Which of the films with (110) faces has the work function we need

The question was which of 15 films with (110) faces has a work function of 5.75 eV, to within 0.06 eV. I calculated the work function for one candidate at a time with PBE in VASP 6.6.1. The table below gives the mean nearest-neighbour distance for each candidate, taken from earlier calculations.

```
candidate           crystal structure                     film  mean nearest-neighbour distance (Å)
MoAsP(110)                     Cmc2_1                   12.4 Å                                 2.38
LaMgAlAu(110)                   F-43m                   10.2 Å                                 2.94
HfTi3(110)                       Pmmm                    7.3 Å                                 2.82
AlRh(110)                   CsCl type                   12.7 Å                                 2.55
TiVSi4(110)                      F222                    4.1 Å                                 2.50
Nb(110)                             –   9 Å, Nb at the surface                                 2.77
Zn2CuO3(110)                        –  10 Å, Cu at the surface                                 1.93
GaInPt(110)              half-Heusler                   11.1 Å                                 2.67
AlCu(110)                      P4/mmm                    6.2 Å                                 2.60
Al2CuRu(110)                     Cmme                    6.5 Å                                 2.52
CoGe(110)                        C2/m                    3.6 Å                                 2.28
CoRh(110)                      P4/mmm                    7.5 Å                                 2.46
Al4In(110)                     I4/mmm                    8.5 Å                                 2.91
AlCo(110)                   CsCl type                   12.1 Å                                 2.44
Na3Y3Zn2InAg3(110)                  –   8 Å, Zn at the surface                                 3.06
```

I chose candidates with one trend in mind: in earlier results for films with (110) faces, those with a larger mean nearest-neighbour distance tend to have a smaller work function.

1. For GaInPt(110), the first candidate, the work function came out as 4.35 eV.
2. With the result too low, I turned to Zn2CuO3(110), which has a smaller mean nearest-neighbour distance (1.93 Å), and obtained 5.76 eV.

So this is the crystal in question, and the search ended after two runs.